The aim is to find the biaxial strain in the (0001) plane at which the in-plane stress of GaBPN (P-6m2) reaches 12.043 GPa, within 1.000 GPa. Calculations with PBE+D4 in CP2K 2026.2 are used to answer this. Only the settings -2.4, -1.2, +1.2 and +2.4 % were available for the runs.

The first run, at +1.2 %, gives 6.667 GPa. At this point the result is too low. It is known that more stretching needs more tensile stress. This points the search toward +2.4 %, where the value is 12.447 GPa. The result lies within the tolerance, and the search is complete after two runs. An interpolation between the calculated points places the exact value of 12.043 GPa at about +2.32 %.